# Finding the pressure at which CdS (wurtzite) attains a chosen maximum zone-centre phonon frequency without LO shift

I sought the pressure at which the maximum zone-centre phonon frequency without LO shift of CdS (wurtzite) reaches 310 cm⁻¹ within 2 cm⁻¹, using PBEsol calculations in VASP 6.6.1. Calculations can be carried out only at the following settings: 0, 2, 4 and 6 GPa.

I started the search at 0 GPa, which gave 296 cm⁻¹. My first run, at an end of the range of settings, fell short of the target. With every remaining setting on one side of it, I continued with 4 GPa and obtained 322 cm⁻¹. From a linear estimate through the last two points, the target should lie at roughly 2.2 GPa. I chose 2 GPa as the nearest available setting, which gave 310 cm⁻¹. This lies within the tolerance around the target of 310 cm⁻¹, so I ended the search after three runs.